### Finding the biaxial strain in the (001) plane at which LiInO2 (I4_1/amd) reaches a target strain normal to the plane

At which biaxial strain in the (001) plane does the strain normal to the plane of LiInO2 (I4_1/amd) come to 2.5 %, within 0.5 %? This was determined from r2SCAN+rVV10 calculations in VASP. Within this study, runs can be made at -3, -1.5, +1.5 and +3 % and at no other setting.

A first calculation at +1.5 % results in -1.9 %. At this stage the result was too low. It is known that a crystal that is stretched in a plane usually gets thinner across it, so -1.5 % was chosen next, giving 2.4 %. This lies within the tolerance, and the search for 2.5 % ended after two runs.